Sought: one of 8 films that contain tellurium with an ionisation energy of 4.934 eV, within 0.050 eV. Candidates are calculated one at a time with r2SCAN in VASP. Values of the mean nearest-neighbour distance, taken from earlier calculations, are listed for all candidates.

| candidate | crystal structure | film | mean nearest-neighbour distance (Å) |
|---|---|---|---|
| ZnInAgTe3(010) | Cm | 6.7 Å | 2.66 |
| YTeCl(11-20) | P6_3mc | 4.2 Å | 2.70 |
| K2Te(111) | antifluorite | 14.3 Å | 3.53 |
| SnPb2Te2Se(100) | Imm2 | 4.4 Å | 2.88 |
| Mg5Te3Se2(100) | C2/m | 4.6 Å | 2.71 |
| MgHgTeSe(11-20) | R3m | 6.7 Å | 2.63 |
| MgHgTe2(11-20) | R3m | 4.6 Å | 2.74 |
| GeSn2Te2Se(11-20) | P3m1 | 4.3 Å | 2.76 |

Earlier results for films that contain tellurium show that a larger mean nearest-neighbour distance mostly goes with a lower ionisation energy. This guides the choice of candidates. MgHgTe2(11-20) is calculated first and gives 5.695 eV. This is too high, so the next candidate has a larger mean nearest-neighbour distance: SnPb2Te2Se(100), with 2.88 Å. It gives 4.541 eV. Following a linear estimate, the target should lie at a mean nearest-neighbour distance of about 2.83 Å. No remaining crystal is closer to this than GeSn2Te2Se(11-20), at 2.76 Å. Its result is 4.918 eV. That is close enough to the target, and this crystal is the one looked for.